The candidates are 9 crystals of 5 elements. The goal is a formation energy of -0.7250 eV/atom, within 0.0900 eV/atom. Each candidate is calculated separately with r2SCAN in GPAW 26.7.0. For all candidates, the mean atomic mass is known in advance. It is listed in the following table.

| candidate | structure | mean atomic mass (u) |
|---|---|---|
| Ni2PdPtSi2Ge2 | Pm | 77.54 |
| LaTiFePbO6 | F-43m | 54.58 |
| ZnCuAgSnTe4 | Aem2 | 108.24 |
| Cd2Cu4Si2Te7Se | P1 | 94.21 |
| Mg2Cd2HgTeSe4 | C2 | 91.75 |
| BaSrTiNbO6 | F-43m | 46.17 |
| Ti2Ta2NbVC6 | Amm2 | 56.13 |
| Cd2Bi2S4IBr | Cm | 97.78 |
| Mg2Cd2HgTe2Se3 | P1 | 96.61 |

The choice of candidates is guided by earlier results for crystals of 5 elements. In these, the formation energy is mostly higher when the mean atomic mass is higher.

The search starts with Ni2PdPtSi2Ge2. The result is -0.4265 eV/atom.

The target is lower than this result. The next choice is Ti2Ta2NbVC6, whose mean atomic mass is lower, at 56.13 u. It gives -0.8082 eV/atom.

Its result matches the target of -0.7250 eV/atom within the tolerance. This crystal is the one sought.